Target: a band gap of 2.77 eV (within 0.20 eV) among 9 crystals of space group Pmmm that contain oxygen. Candidates are calculated one at a time with HSE06 using VASP. The geometries were relaxed with r2SCAN prior to these calculations.

Known values of mean atomic mass for all candidates:

```json
[
  {"candidate": "MgCd3O4", "mean atomic mass (u)": 53.19},
  {"candidate": "HfSi2GeO8", "mean atomic mass (u)": 36.27},
  {"candidate": "TaNb3O8", "mean atomic mass (u)": 48.97},
  {"candidate": "HfTiSi2O8", "mean atomic mass (u)": 34.21},
  {"candidate": "MgHg3O4", "mean atomic mass (u)": 86.26},
  {"candidate": "SrCaTiSnO6", "mean atomic mass (u)": 39.03},
  {"candidate": "Si3SnO8", "mean atomic mass (u)": 27.58},
  {"candidate": "MgZn3O4", "mean atomic mass (u)": 35.56},
  {"candidate": "GeSn3O8", "mean atomic mass (u)": 46.40}
]
```

Earlier results for crystals of space group Pmmm that contain oxygen show that those with a higher mean atomic mass mostly have a smaller band gap. This trend guides the choice of candidates, and it applies only to crystals of space group Pmmm that contain oxygen.

The search begins with HfTiSi2O8, whose band gap comes out at 3.12 eV. Above target, so a higher mean atomic mass is needed. HfSi2GeO8, at 36.27 u, gives 3.55 eV. HfSi2GeO8 goes against the expected trend and lands further from the target. The mean atomic mass alone does not decide, and the search goes on. The next candidate, GeSn3O8, has a higher mean atomic mass of 46.40 u and gives 2.72 eV. The search stops here, since this crystal meets the target. Total: three runs.